Using SIESTA with PBEsol+D3(BJ), runs for ZnH2SO5 (P-1) at different values of biaxial strain in the (100) plane are made until the volume per atom comes within 0.02 Å³ of 8.92 Å³. Runs can be done at -3.6, -2.4, -1.2 and 0 % only.

First run at 0 %: 9.23 Å³. Because stretching a crystal usually gives it more volume, a value that is too high means stepping toward -1.2 %. Result: 9.11 Å³.

From the last two runs, a linear estimate gives roughly -3.1 %. The closest setting that can be run is -3.6 %, and it yields 8.93 Å³. That is within tolerance, so the search stops here.